A target band gap among crystals that contain sulfur

The search covers 9 crystals that contain sulfur and seeks a band gap of 1.95 eV, within 0.10 eV. Each step is one mBJ calculation in VASP 6.6.1. Relaxation of the structures was done first, with PBEsol. Known beforehand is the mean atomic mass of every candidate:

```
candidate     structure  mean atomic mass (u)
Hg2SeS            P-4m2                128.05
MgSiS3              R-3                 29.71
CsInP2S6           Imm2                 50.20
RbSO2F           P2_1/m                 33.70
CdSnS2             R-3m                 73.81
NaLiIn4Ag2S8         C2                 60.09
RbScS2             R-3m                 48.64
K2PtS2             Immm                 67.48
ZnS              P6_3mc                 48.72
```

For crystals that contain sulfur, a higher mean atomic mass has mostly gone with a smaller band gap in earlier results, and the choice follows this.

Starting with ZnS, the calculation gives 3.85 eV. The result is above the target. A higher mean atomic mass is needed, so CdSnS2 (73.81 u) comes next and gives 0.90 eV. Drawing a straight line through the last two results gives a mean atomic mass of about 64.88 u. The closest remaining crystal is K2PtS2, at 67.48 u, with 1.98 eV. With this result the target 1.95 eV is met, and this crystal is the answer.